We search for the biaxial strain in the (001) plane that brings the minimum direct gap of Y3TaO7 (Cmcm) to 3.643 eV ± 0.005 eV, using PBE in VASP. The accessible settings are limited to -2, -1, 0, +1 and +2 %.

The first run, at 0 %, gives 3.594 eV. With the value too low and only one point so far, the next calculation is placed at +2 %, which yields 3.539 eV.

A straight line through the last two results puts the target near -1.8 %. We run the nearest available setting, -2 %, and get 3.643 eV. This is within the tolerance, so the search ends after three runs.